Tuning the lattice parameter c of Ga2Cd3GeO8 (Cm) through the share of Cd replaced by Zn

Our task concerns Ga2Cd3GeO8 (Cm). We look for the share of Cd replaced by Zn at which its lattice parameter c is 5.8974 Å, within 0.0100 Å. The calculations use PBE and run in VASP. Keep in mind that only a few settings are available. They are 0, 33.3, 66.7 and 100 %.

Our starting point is 66.7 %. There the calculation gives 5.8036 Å. The target is higher than this. With only one run, the direction is unknown. So we also calculate at 0 %, which yields 5.9640 Å.

The last two runs define a straight line. That line hits the target near 28 %. We run at 33.3 %, the nearest setting, and obtain 5.8958 Å. The result is close enough to the target of 5.8974 Å. We can stop the search now.